At which biaxial strain in the (0001) plane does the mean nearest-neighbour distance of SiGe (P-6m2) come to 2.406 Å, within 0.002 Å? We determine this with r2SCAN in VASP. Only the settings 0, +1.2, +2.4 and +3.6 % are open to calculation.

A first calculation at 0 % gives 2.380 Å. So far the result is too low, and stretching a crystal usually moves its atoms apart. The search therefore continues with +2.4 % and obtains 2.405 Å. With this value inside the tolerance, no further run is needed.